We looked for a crystal among 12 crystals that contain sulfur whose transverse speed of sound is 1.52 km/s, with a tolerance of 0.06 km/s. Each candidate was calculated in turn with PET-OMat-S in UPET. For every candidate the mean atomic mass is already known, and we list it here.

| candidate | mean atomic mass (u) |
|---|---|
| Li3VS4 (P-43m) | 25 |
| ZnIn3Se3S (Pm-3m) | 85 |
| Nb2Pd3S8 (Pbam) | 59 |
| CdHg3TeSeS2 (Amm2) | 123 |
| Mg3ZnBe2Cd2S8 (P2) | 40 |
| Pb8TeSe3S4 (Pm) | 134 |
| GaTlSeS (P4/mmm) | 96 |
| Mg2Hg2SeS3 (P3m1) | 78 |
| Zn6Te3SeS2 (P31m) | 77 |
| AgGaS2 (I-42d) | 60 |
| Ni3SO6 (R3) | 30 |
| Ge4SeS3 (Cmmm) | 58 |

Among crystals that contain sulfur, earlier results show that a lower transverse speed of sound is mostly found where the mean atomic mass is higher. This guided our choice. For Mg3ZnBe2Cd2S8, our first candidate, we get a transverse speed of sound of 2.89 km/s. This is too high, so next we tried a crystal with a higher mean atomic mass: GaTlSeS, whose mean atomic mass is 96 u. It gives 1.39 km/s. From a straight line through the last two results, the target lies at a mean atomic mass of about 91 u. The nearest candidate left is ZnIn3Se3S, with 85 u, giving 1.91 km/s. We made three runs in total and did not find the crystal we were after. From what we have seen so far, and following the rule that guided the search, its mean atomic mass should be somewhere between 85 u and 96 u. Unfortunately, no candidate we have not tried yet lies between those two values. The best we managed was 1.39 km/s, for GaTlSeS.